Which of the crystals of four elements has the wanted effective hole mass

Our target is an effective hole mass of 0.41 mₑ, with a tolerance of 0.05 mₑ, somewhere among 10 crystals of four elements. We calculate the candidates one by one with LDA in CP2K 2026.2. We did not relax the structures with the same method: that step was done with PBE. For each candidate, the band gap is already available from earlier calculations. The values are as follows.

```
candidate   structure  band gap (eV)
Al4InBN6         P3m1            1.3
ZrSi3Ge2N8         Pm            2.2
YScAl2O6        P-3m1            3.7
ScPb2AsO6       Fm-3m            2.3
Si2SnCO8           C2            2.8
YScAlN3          Pmmm            0.4
MgZn2CdO4          Cm            0.7
ZrTiPb2O6        Amm2            2.1
MgSnBi2O6          Cm            2.3
CaLaAlO4         I4mm            2.9
```

The search is guided by a trend seen in earlier results for crystals of four elements. Those with a larger band gap mostly also have a larger effective hole mass.

1. We start with MgSnBi2O6, which gives 1.61 mₑ.
2. The target lies below this result, so the search continues with YScAlN3, which has a smaller band gap of 0.4 eV. It yields 0.38 mₑ.

This crystal therefore meets the target of 0.41 mₑ, and the search is complete after two runs.